We determine, through calculations with PET-OMat-S in UPET, the pressure at which the lattice parameter c of InBN2 (R3m) equals 15.60 Å within 0.01 Å. Only the settings 0, 2, 4 and 8 GPa were available for the calculations, and any answer must be drawn from them.

At 2 GPa, the initial run gives 15.57 Å.

The value so far was too low. Because pressure usually shortens the lattice parameters, the next run used 0 GPa, which gave 15.60 Å.

The result falls within the tolerance, which ends the search after two runs.